### Finding the biaxial strain in the (001) plane that gives Cd2As2O7 (C2/m) a chosen density

For Cd2As2O7 (C2/m), the density depends on the biaxial strain in the (001) plane. The search seeks a density of 5.32 g/cm³, within 0.01 g/cm³. The calculations use UPET with PET-MAD-S 1.6. Runs can be made at -0.75, 0, +0.75 and +1.5 % only.

At -0.75 %, the first result is 5.38 g/cm³. The last result was too high. In general, stretching a crystal usually lowers its density. This led to +0.75 % as the next setting, with a result of 5.32 g/cm³. The value is within the tolerance of the target, so the search stopped.